### Finding the biaxial strain in the (010) plane at which MgHf2O5 (Cmcm) reaches a target in-plane stress

For MgHf2O5 (Cmcm), which biaxial strain in the (010) plane brings the in-plane stress to −1.1 GPa? We accept a result within 0.2 GPa. Calculations are done with SevenNet-0, using SevenNet. Runs are possible only at -1, -0.5, +0.5 and +1 %.

The search begins at −1 %, where the value is −2.5 GPa. So far the value is too low. Physics helps here: more stretching needs more tensile stress. The next run therefore uses +0.5 % and gives 1.2 GPa. The last two runs define a straight line. It meets the target at roughly −0.43 %. At −0.5 %, the nearest setting, we get −1.2 GPa. That is close enough to −1.1 GPa. We stop here.